## ZnCd2HgS4 (P3m1): setting the minimum direct gap by changing the strain along [11-20] under uniaxial stress

The target is a minimum direct gap of 0.696 eV for ZnCd2HgS4 (P3m1), with a tolerance of 0.005 eV. The strain along [11-20] under uniaxial stress is varied, and each setting is calculated with PBE+D3 in GPAW. Before these calculations, the structures had been relaxed with PBEsol. Only the values -3, -2, -1 and 0 % can be sampled in the calculations.

The starting point is 0 %. It gives 0.728 eV.

Run one used the outermost setting, and the value came out too high. The remaining settings are all on one side. The search moved to -1 %. This run gave 0.697 eV. This is within the tolerance of the target. The search ends here.